I want the biaxial strain in the (0001) plane that brings the strain normal to the plane of TaSi4C5 (P3m1) to -0.28 %, within 0.06 %, and I find it through PBEsol calculations in VASP 6.6.1. Runs are possible at -1.5, -0.75, +0.75 and +1.5 %, and at no settings outside this list.

My first run is at +1.5 % and gives -0.60 %. The value so far is too low. Since a crystal that is stretched in a plane usually gets thinner across it, I moved to +0.75 %, which gave -0.30 %. That is within the tolerance, so the search stops here.